Calculations with PBE, performed in GPAW, are used to determine the pressure at which ScHf5 (P-62m) attains a change in volume per atom of −3.75 %, within 0.10 %. The admissible settings for a run are limited to 1, 2, 3 and 4 GPa.

At 3 GPa, the first run yields −2.86 %.

With the value too high and the trend unknown, the next run is placed at 2 GPa, giving −1.95 %.

A straight line through the last two runs reaches the target at about 4.0 GPa. The nearest available setting, 4 GPa, gives −3.74 %.

As this is within the tolerance of the target value, no further runs were made. The search required three runs.